Among 8 crystals that contain scandium, one with a density of states near the Fermi level of 0.49 states/eV per atom, within 0.03 states/eV per atom, was sought. Candidates were calculated one after another with LDA, using VASP 6.6.1. Earlier calculations had given the volume per atom for each candidate, listed in the table below.

```
candidate,volume per atom (Å³)
Sc3AuN (Pm-3m),16.02
ScGa3 (Cu3Au type),15.99
GdSc (CsCl type),25.47
Sc2HfFe (P4/mmm),17.63
ScFeGe (P-62m),14.32
ScS (rock salt),16.66
ScZnGe (P-62m),16.44
ScTi6W (P-6m2),16.45
```

Earlier results for crystals that contain scandium showed that those with a larger volume per atom mostly had a higher density of states near the Fermi level, and this guided the choice of candidates.

The first candidate was ScGa3, whose density of states near the Fermi level came out as 0.40 states/eV per atom. A candidate with a larger volume per atom was needed because the result was too low. ScS, with 16.66 Å³, gave 0.49 states/eV per atom. The crystal therefore met the requirement, and the search stopped here.